To find which of 8 crystals of space group P-43m reaches a minimum optical phonon frequency of 103 cm⁻¹ within 2 cm⁻¹, candidates are calculated in turn with Stillinger-Weber in LAMMPS 22 Jul 2025. The mean nearest-neighbour distance of each candidate is already known from earlier calculations and is listed in the table below.

| candidate | mean nearest-neighbour distance (Å) |
|---|---|
| Hg4TeSe3 | 2.66 |
| Cd4TeS3 | 2.58 |
| Hg4Se3S | 2.58 |
| Cd4Te3Se | 2.71 |
| Hg4Te3Se | 2.71 |
| ZnCd3Se4 | 2.54 |
| Zn4TeSe3 | 2.49 |
| Zn4Te3Se | 2.54 |

Earlier results for crystals of space group P-43m show that those with a larger mean nearest-neighbour distance mostly have a lower minimum optical phonon frequency. This trend guides the choice of the next candidate. The first calculation, for Hg4Te3Se, yields a minimum optical phonon frequency of 53 cm⁻¹. The result lies below the target, so the next choice is ZnCd3Se4, with a smaller mean nearest-neighbour distance of 2.54 Å. This gives 104 cm⁻¹. This is the crystal the search was looking for, so no further candidates need to be checked.